Among 12 crystals of space group P3m1 that contain sulfur, the search looks for a maximum atomic spin moment of 0.266 μB, within 0.040 μB. Each candidate receives its own calculation with PBE+D3(BJ) in the unnamed code.

For each candidate, the volume per atom is already known from earlier calculations:

```json
[
  {"candidate": "VPt3Se7S", "volume per atom (Å³)": 19.698},
  {"candidate": "Ta3VSeS7", "volume per atom (Å³)": 18.097},
  {"candidate": "ReMoSeS3", "volume per atom (Å³)": 17.531},
  {"candidate": "Zr3VSe7S", "volume per atom (Å³)": 22.546},
  {"candidate": "VSn2Se2S4", "volume per atom (Å³)": 21.635},
  {"candidate": "VPSe2S2", "volume per atom (Å³)": 18.379},
  {"candidate": "VSnS4", "volume per atom (Å³)": 19.892},
  {"candidate": "V2Sn2SeS7", "volume per atom (Å³)": 19.946},
  {"candidate": "VMoSe3S", "volume per atom (Å³)": 18.814},
  {"candidate": "TaRe2SnSe3S5", "volume per atom (Å³)": 19.757},
  {"candidate": "ReW3Se2S6", "volume per atom (Å³)": 17.966},
  {"candidate": "ReMo3Se3S5", "volume per atom (Å³)": 18.176}
]
```

The search relies on a trend from earlier results for crystals of space group P3m1 that contain sulfur: where the volume per atom is larger, the maximum atomic spin moment is mostly larger as well. Starting with ReMo3Se3S5, the search obtains 0.343 μB. The result exceeds the target. The search moves to a smaller volume per atom and takes ReW3Se2S6 (17.966 Å³), which gives 0.290 μB. This matches the target of 0.266 μB, and the search ends after two runs.